Problem: at which share of In replaced by Ru does the lattice parameter a of In3AsP2 (Cm) reach 15.807 Å, to within 0.010 Å? We answer this with PET-OMat-S calculations in UPET 0.3.1. Keep in mind that calculations are available only at 0, 5.56, 8.33 and 16.67 %, so the answer has to be one of these settings.

Starting at 16.67 %, we find 15.565 Å.

A value that is too low at an extreme setting leaves only one direction open. Accordingly, 5.56 % was examined next, and it gave 15.713 Å.

The last step went the right way but not far enough, so we go further, to 0 %. This gives 15.806 Å.

That is close enough to the target of 15.807 Å, and the search ends after three runs.